The question is at which pressure the maximum zone-centre phonon frequency without LO shift of SnF4 (C2/c) reaches 569 cm⁻¹, within 1 cm⁻¹. We answer it with HSE06+D3 calculations in VASP. The set of possible runs is limited to 0, 1, 2, 3 and 4 GPa.

The first run, at 2 GPa, gives 562 cm⁻¹. We're below the target, and from one run we can't see which way to go. The next run, at 0 GPa, gives 554 cm⁻¹.

If we draw a straight line through the last two runs, it reaches the target at about 3.8 GPa. The nearest setting we can use is 4 GPa, and that gives 569 cm⁻¹. Since this is within the tolerance of the target value, there is no need for another run.